This section looks for the biaxial strain in the (001) plane at which the band gap of Si5GeN8 (Pm) comes to 4.514 eV (to within 0.030 eV). The calculations use r2SCAN in VASP. A run may be requested at -2, -1, 0, +1 and +2 %, but not at any other setting.

We begin at 0 %, which gives 4.673 eV. That is too high, and one run does not show which way to go, so a second run is made at −1 %. It gives 4.774 eV. From the last two runs, a linear estimate places the target near +1.6 %. The run at +2 %, the nearest available, yields 4.337 eV. Drawing a straight line through the last two results, we expect the target at about +0.8 %. The nearest setting we can use is +1 %. It gives 4.518 eV. This is within the tolerance of the target, and the search is complete.